Finding the thickness of a film with (110) faces that gives CdSe (zinc blende) its wanted electron affinity

This search targets an electron affinity of 4.229 eV, within 0.030 eV, for CdSe (zinc blende). The variable is the thickness of a film with (110) faces, and r2SCAN calculations in VASP 6.6.1 supply each value. Runs are available at 4.3, 6.5, 8.7 and 10.9 Å and at no other settings.

A first run at 4.3 Å returns 3.716 eV.
The initial run, at the extreme setting, undershoots. Since nothing lies further out, the search continues inward with 8.7 Å, which returns 4.224 eV.
This is within the tolerance of the target value, so the search ends.